Goal for MnFe2Co2NiPdPt (R3m): find the pressure that gives a mean nearest-neighbour distance of 2.4687 Å, to within 0.0030 Å. Runs are done in the unnamed plane-wave code at the PBE level. We can set up runs at 0, 3, 6 and 12 GPa and at no other setting.

Starting at 0 GPa, the calculation gives 2.5224 Å. So far the value is too high. Known from physics: pressure usually brings the atoms closer together. Next run uses 3 GPa and gives 2.5128 Å. Right direction, too short a step. The next run at 6 GPa gives 2.5023 Å. On a linear estimate the target lies at about 15.6 GPa. The closest setting that can be run is 12 GPa: 2.4699 Å. That is within the tolerance of the target, so the search stops here.